Dependence of the electron affinity of MgSiN2 (Pna2_1) on thickness of a film with (010) faces

A target electron affinity of 2.458 eV for MgSiN2 (Pna2_1), within 0.010 eV, is approached by varying the thickness of a film with (010) faces, with each run computed using PBE in GPAW. The search was confined to the discrete settings 6.5, 9.7, 13 and 16.2 Å.

A value of 2.496 eV results from the initial calculation at 13 Å. Since the value is too high and its dependence on the setting is not yet known, a run at 6.5 Å is added, giving 2.754 eV. Since the previous step increased the deviation, a run on the opposite side, at 16.2 Å, is performed and gives 2.458 eV. This result is within the tolerance, so the search was concluded.